For 10 tantalum-doped crystals, the task is to find one whose maximum gap near the Fermi level equals 3.557 eV within 0.100 eV, by calculating the maximum gap near the Fermi level of single candidates in the unnamed code with HSE06.

Values of distance to the site's neighbours from earlier calculations are given for all candidates in the following table.

```
candidate	crystal structure	defect	mean distance to neighbours (Å)
SrTiO3	I4/mcm	Ta-doped, cell of 40 atoms	2.6328
Ca2Sn3O8	C2/m	Ta-doped, cell of 26 atoms	2.0095
InP	wurtzite	Ta-doped, cell of 36 atoms	2.4652
SnO2	P4_2/mnm	Ta-doped, cell of 24 atoms	2.0111
LaVO4	P2_1/c	Ta-doped, cell of 24 atoms	1.8563
HfNb3O6	R-3	Ta-doped, cell of 40 atoms	2.0096
MgMoO4	C2/m	Ta-doped, cell of 24 atoms	1.8430
YVO4	I4_1/a	Ta-doped, cell of 24 atoms	1.8581
KNbO3	Amm2	Ta-doped, cell of 40 atoms	2.0136
GeO2	P4_2/mnm	Ta-doped, cell of 48 atoms	1.9818
```

Earlier results for tantalum-doped crystals show that those with a larger distance to the site's neighbours mostly have a smaller maximum gap near the Fermi level. This is used to guide the choice of candidates.

Ta-doped GeO2 was calculated first and yielded 3.667 eV. As the last result is too high, Ta-doped Ca2Sn3O8, with a larger distance to the site's neighbours (2.0095 Å), was calculated next and gave 3.879 eV. The value obtained for Ta-doped Ca2Sn3O8 runs counter to the rule of thumb, indicating that the distance to the site's neighbours is not all that matters. The search is therefore continued. Since the value was above the target, Ta-doped KNbO3 was tried next, with a larger distance to the site's neighbours of 2.0136 Å. The result was 3.592 eV. The target of 3.557 eV is thereby met within the tolerance, and this crystal is identified as the one sought.